**Required biaxial strain in its plane for a target effective hole mass in WMoTe4 (single layer)**

Task: find the biaxial strain in its plane at which the effective hole mass of WMoTe4 (single layer) reaches 0.52 mₑ, within 0.01 mₑ. Calculations use PBEsol in VASP. Runs are possible at -2, -1, 0, +1 and +2 % only.

The first run is at -1 %. It gives 0.57 mₑ. The value is above target. To find the direction, we run at 0 %. Result: 0.54 mₑ.

By a straight line through the last two results, the target lies at about +0.7 %. Closest setting: +1 %. It gives 0.52 mₑ. The result is close enough to 0.52 mₑ. The search ends here, after three runs.